We look for the share of B replaced by Al that gives BAs (zinc blende) a lattice parameter a of 5.674 Å, within 0.050 Å, using PBEsol calculations in GPAW. The settings that can be run are 0, 25, 75 and 100 %, and nothing in between.

The search begins at 75 %, which gives 5.466 Å. With the result below the target and only one run done, the direction is unclear. A run at 0 % gives 4.775 Å.

A straight line through the last two runs reaches the target at about 98 %. The nearest available setting is 100 %, which gives 5.685 Å. With this, the result is within the tolerance and we stop after three runs.